The aim is to find, among 13 crystals that contain rubidium, one with a band gap of 2.588 eV, within 0.300 eV. We calculate the band gap for one candidate at a time with HSE06 in VASP. Before these calculations, all structures had been relaxed with PBE.

The candidates and their known values of mean atomic mass are listed below.

\begin{tabular}{lrr}
\hline
candidate & structure & mean atomic mass (u) \\
\hline
RbScPBr & R3m & 60.33 \\
RbKCl2 & P4/mmm & 48.87 \\
RbAsF6 & R-3 & 34.30 \\
RbLiTe2 & P6\_3/mmc & 86.90 \\
Rb2WCl6 & Fm-3m & 63.05 \\
Rb2SnF6 & P-3m1 & 44.85 \\
RbKCd2F6 & Fm-3m & 46.34 \\
RbKHfCl6 & F-43m & 57.31 \\
CsRbICl & R3m & 95.18 \\
RbAuBr3 & C2/m & 104.43 \\
CsRbCl8 & Pc & 50.20 \\
RbAgO & I4/mmm & 69.78 \\
Rb2TeCl6 & Fm-3m & 56.80 \\
\hline
\end{tabular}

In earlier results for crystals that contain rubidium, the ones with a higher mean atomic mass have mostly had a smaller band gap. We use this to pick the next candidate.

A first calculation for RbAsF6 gives a band gap of 7.372 eV. The result is above the target, so the next candidate should have a higher mean atomic mass. RbAgO, with 69.78 u, comes out at 2.760 eV. That matches the target of 2.588 eV, so the search ends here.